Screening gold-doped crystals for a set change in volume per atom

Which of 14 gold-doped crystals has a change in volume per atom of 1.171 %, within 0.100 %? We calculate the change in volume per atom of one candidate at a time with PBEsol in VASP 6.6.1.

The table below shows the distance to the site's neighbours of every candidate, taken from earlier calculations.

| candidate | crystal structure | defect | mean distance to neighbours (Å) |
|---|---|---|---|
| ZnSnSb2 | I-42d | Au-doped, cell of 32 atoms | 2.646 |
| TaAlNiAg | F-43m | Au-doped, cell of 32 atoms | 2.784 |
| Al4CoNi3 | P4/mmm | Au-doped, cell of 32 atoms | 2.587 |
| NiF2 | P4_2/mnm | Au-doped, cell of 24 atoms | 2.207 |
| PtRhW6 | P4/mmm | Au-doped, cell of 32 atoms | 2.810 |
| Al2O3 | R-3c | Au-doped, cell of 40 atoms | 2.135 |
| AgCl | rock salt | Au-doped, cell of 32 atoms | 2.775 |
| SrGa2CdPd | Cmme | Au-doped, cell of 30 atoms | 2.898 |
| ZnCu2GeTe4 | I-42m | Au-doped, cell of 32 atoms | 2.681 |
| CuPt | R-3m | Au-doped, cell of 32 atoms | 2.691 |
| AlRu | P4/mmm | Au-doped, +3% biaxial strain in the (001) plane, cell of 32 atoms | 2.823 |
| Co5NiS8 | F-43m | Au-doped, cell of 56 atoms | 2.327 |
| Al4Co2CuIr | R-3m | Au-doped, cell of 32 atoms | 2.601 |
| PtSn | NiAs type | Au-doped, cell of 32 atoms | 2.788 |

Among gold-doped crystals, a larger distance to the site's neighbours mostly goes with a smaller change in volume per atom, according to earlier results. The search uses this to pick its next candidate. Au-doped Co5NiS8 goes first, with a change in volume per atom of 1.447 %. Too high. We turn to Au-doped Al4CoNi3, whose distance to the site's neighbours is larger at 2.587 Å, and obtain 2.604 %. The result for Au-doped Al4CoNi3 moves away from the target, against the rule of thumb, so the distance to the site's neighbours is not all that counts. The search continues. Since the value lies above the target, we choose Au-doped AlRu for its larger distance to the site's neighbours, 2.823 Å. Its result is 0.671 %. A linear estimate from the last two results points to a distance to the site's neighbours near 2.762 Å. The closest candidate left is Au-doped AgCl, at 2.775 Å, which yields 1.207 %. With that, the search finds its crystal and ends.